### Setting pressure so that VB2 (P6/mmm) has the wanted density

At which pressure does the density of VB2 (P6/mmm) reach 5.39 g/cm³, within 0.01 g/cm³? We answer this with LDA calculations in SIESTA 5.4.2. The settings available for the runs are 0, 5, 10 and 15 GPa, and no others.

First setting: 10 GPa. Result: 5.47 g/cm³.
Our value is too high, and pressure raises the density. The search therefore moves to 5 GPa, where we get 5.39 g/cm³.
That result is close enough to the target of 5.39 g/cm³, and we stop after two runs.